The aim was to find the share of Pb replaced by Hf at which the mean nearest-neighbour distance of PbO2 (rutile) reached 2.085 Å, within 0.001 Å. Calculations with HSE06 in VASP were used. Runs were possible only at 0, 25, 50, 75 and 100 %.

The search started at 75 %, which gave 2.083 Å. The value was below the target. With a single run the direction was unknown, so a second run followed at 25 %, giving 2.106 Å. Results at 25 % and 75 % lay above and below the target, so 50 % was chosen next, giving 2.088 Å. No setting met the tolerance. The target of 2.085 Å lay between the results for 50 % and 75 %, two neighbouring settings, but neither result came within the tolerance. The closest was 75 %, at 2.083 Å. A linear interpolation between the two results reached the target at about 65 %.